**Screening aluminium-doped crystals that contain oxygen for a wanted substitution energy**

Goal: among 12 aluminium-doped crystals that contain oxygen, find one with a substitution energy of -5.21 eV (tolerance 0.30 eV). Each candidate is calculated separately in VASP 6.6.1 at the r2SCAN level.

The table below gives the change in volume per atom of the candidates as found in earlier calculations.

```
candidate  crystal structure                      defect  change in volume (%)
Li2SiO3               Cmc2_1  Al-doped, cell of 36 atoms                 1.119
Mg2SiSnO6                 R3  Al-doped, cell of 40 atoms                 1.251
SiGe3O8                  R-3  Al-doped, cell of 24 atoms                -0.248
MgScGaO4                 R3m  Al-doped, cell of 28 atoms                 0.191
IrRuO4               P-42_1m  Al-doped, cell of 24 atoms                -1.730
Mg2Zn3O5                 R3m  Al-doped, cell of 30 atoms                -0.020
ZrHfGe2O8                I-4  Al-doped, cell of 24 atoms                -0.166
Zn4GeSnO8              F-43m  Al-doped, cell of 28 atoms                -0.411
MgZnO2                    Cm  Al-doped, cell of 36 atoms                 0.081
CrO2                P4_2/mnm  Al-doped, cell of 24 atoms                -1.042
RhO2                P4_2/mnm  Al-doped, cell of 24 atoms                -1.811
Ga4GeO8                 C2/m  Al-doped, cell of 26 atoms                -1.499
```

Choice of candidate uses a trend from earlier results: among aluminium-doped crystals that contain oxygen, those with a larger change in volume per atom mostly have a higher substitution energy. First candidate: Al-doped ZrHfGe2O8, with a substitution energy of -1.34 eV. The result is above target. Next comes Al-doped RhO2, whose change in volume per atom is smaller at -1.811 %, and it gives -5.20 eV. Match found. The search ends with this crystal.